The aim here is to find the biaxial strain in the (100) plane at which TiMn5Sn2 (Amm2) has a density of 8.19 g/cm³, within 0.03 g/cm³, using PET-OMat-S calculations in UPET 0.3.1. Calculations can be carried out only at -1.5, 0, +1.5 and +3 %, so any answer is restricted to these settings.

We start at +3 %, which gives 7.55 g/cm³. Because stretching a crystal usually lowers its density and the current value is too low, the workflow selects +1.5 % as the next setting. It returns 7.76 g/cm³. A straight line through the last two runs reaches the target at about −1.6 %. The nearest available setting is −1.5 %, which gives 8.20 g/cm³. The run at −1.5 % gives 8.20 g/cm³, which is close enough to 8.19 g/cm³. In total, three runs were needed.

A complete list of the runs, in chronological order, is given below.

```
strain (%)  density (g/cm³)
3                      7.55
1.5                    7.76
−1.5                   8.20
```